The aim here is to find the thickness of a film with (110) faces at which MnAlCo2 (Heusler) has a density of states near the Fermi level of 1.44 states/eV per atom, give or take 0.03 states/eV per atom. Each run uses PBEsol in Quantum ESPRESSO. The available settings are limited to 4, 6, 8 and 9.9 Å.

The search opens with a run at 6 Å. The result is 1.03 states/eV per atom.

The result falls short of the target. To see which way to go, a second run at 8 Å follows, giving 1.00 states/eV per atom.

The last step went the wrong way, so the next run is at 4 Å, on the other side. It gives 1.45 states/eV per atom.

This is close enough to 1.44 states/eV per atom, and the search ends.